We want to find the thickness of a film with (001) faces at which Hf3CN2 (Immm) has a work function of 2.90 eV, within 0.01 eV. To find it, we use calculations with PBEsol, carried out in the unnamed plane-wave code. Calculations are available only at the following settings: 4.8, 9.6, 14.5 and 19.3 Å.

We start at 9.6 Å and obtain 2.92 eV. This lies above the target. To learn which way the value moves, we add a run at 19.3 Å, and it gives 2.84 eV.

One of the runs at 9.6 Å and 19.3 Å is above the target and the other below, so 14.5 Å, between them, comes next. It gives 2.90 eV. This is within the tolerance of the target, so the search ends here.